Objective: one of 11 films with (010) faces that contain tungsten with a density of states near the Fermi level of 0.76 states/eV per atom, to within 0.02 states/eV per atom. Method: PBEsol in the unnamed code, one candidate per run. Previously calculated mean nearest-neighbour distances for all candidates are as follows.

```
candidate	crystal structure	film	mean nearest-neighbour distance (Å)
TaNb2Ru4W(010)	–	12 Å, W at the surface	2.5907
W3Si4Ge2(010)	C2/m	9.2 Å	2.5447
NbW2SiGe5(010)	Cm	7.0 Å	2.5915
ScWO4(010)	Cmmm	13.9 Å	1.9627
W2C(010)	Pbcn	6.0 Å	2.0691
W3Mo2(010)	Fmmm	6.7 Å	2.6636
TiWO4(010)	Cmmm	13.7 Å	1.9409
TaW(010)	P2/m	6.8 Å	2.7121
WMoSi3Ge(010)	Amm2	9.1 Å	2.5323
VW3(010)	Cmmm	11.1 Å	2.6382
TiIr2WO8(010)	Immm	9.7 Å	1.9233
```

For films with (010) faces that contain tungsten, a higher density of states near the Fermi level is mostly found together with a larger mean nearest-neighbour distance, according to earlier results. Candidates are chosen accordingly.

The first calculation, for TiWO4(010), yields 0.62 states/eV per atom. The result is too low. Next is a crystal with a larger mean nearest-neighbour distance: W2C(010), with 2.0691 Å. It gives 0.65 states/eV per atom. Linear estimate: mean nearest-neighbour distance of about 2.5392 Å. Among the remaining candidates, W3Si4Ge2(010) (2.5447 Å) is nearest and yields 0.53 states/eV per atom. The value for W3Si4Ge2(010) does not follow the expected dependence on mean nearest-neighbour distance. The search proceeds with the remaining candidates. Since the value is below the target, the next candidate has a larger mean nearest-neighbour distance: TaW(010) at 2.7121 Å, giving 0.93 states/eV per atom. A straight line through the last two results places the target at a mean nearest-neighbour distance of about 2.6410 Å. The closest remaining candidate is VW3(010) (2.6382 Å), which gives 0.77 states/eV per atom. This crystal is therefore identified as the one sought, and no further candidates are examined.